# Selecting from crystals that contain aluminium by target longitudinal speed of sound

This brief searches 13 crystals that contain aluminium for a longitudinal speed of sound of 6.57 km/s within 0.20 km/s. Candidates are calculated one by one with LDA in VASP 6.6.1. The table sets out the mean nearest-neighbour distance of every candidate, as known from earlier calculations.

\begin{tabular}{lrr}
\hline
candidate & structure & mean nearest-neighbour distance (Å) \\
\hline
AlBAsN & R3m & 1.7797 \\
AlInO3 & R32 & 1.9572 \\
AlOs2Mo & Heusler & 2.6315 \\
AlCuAg & half-Heusler & 2.4993 \\
YScAlN3 & P3m1 & 2.1936 \\
Al2AsP & P3m1 & 2.3855 \\
ScAl2GaO6 & R3 & 1.8866 \\
TiAlCu & half-Heusler & 2.4666 \\
Al2CoIr & P4/mmm & 2.4812 \\
Sc2AlN3 & P-3m1 & 2.1385 \\
Al2SbAs & P-4m2 & 2.5186 \\
V3Al3N8 & P-6 & 1.7670 \\
Al2In2SbAs3 & Amm2 & 2.5273 \\
\hline
\end{tabular}

Among crystals that contain aluminium, a larger mean nearest-neighbour distance has mostly gone with a lower longitudinal speed of sound in earlier results. The choice follows this. First comes ScAl2GaO6. Its longitudinal speed of sound is 8.96 km/s. The last result is too high, so a crystal with a larger mean nearest-neighbour distance comes next: Al2AsP, at 2.3855 Å. It gives 6.66 km/s. Close enough to 6.57 km/s, so this crystal is the one looked for.